The question is which biaxial strain in the (0001) plane gives LaGaO3 (R-3c) a minimum direct gap of 3.17 eV, within 0.04 eV. It is answered by calculations with PBE, carried out in VASP 6.6.1. Calculations are available only at the following settings: -1.2, 0, +1.2 and +2.4 %.

A first calculation at 0 % gives 3.44 eV. This is too high, and one run does not show which way to move, so a second run is made at +2.4 %. It gives 2.92 eV. On a straight line through the two latest runs, the target falls at about +1.2 %. At +1.2 %, the nearest setting, the value is 3.17 eV. This is within the tolerance, and the search ends after three runs.